For Ga2TeSe (P6_3mc), we seek the biaxial strain in the (0001) plane at which the minimum direct gap equals 1.34 eV within 0.05 eV, using r2SCAN+rVV10 calculations in the unnamed code. For reference, the available settings are -3, -1.5, 0, +1.5 and +3 %, and no others.

We begin at 0 %, which gives 0.89 eV.

The first value falls short of the target. A second run at −1.5 % shows the direction of change and gives 1.19 eV.

The last step went the right way but not far enough, so the next run is at −3 %, further on. It gives 1.43 eV.

No setting meets the target of 1.34 eV. The neighbouring settings −3 % and −1.5 % give results on either side of it, and both fall outside the tolerance. Of these, −3 % comes closest at 1.43 eV. Interpolating linearly, the target would be reached at about −2.4 %.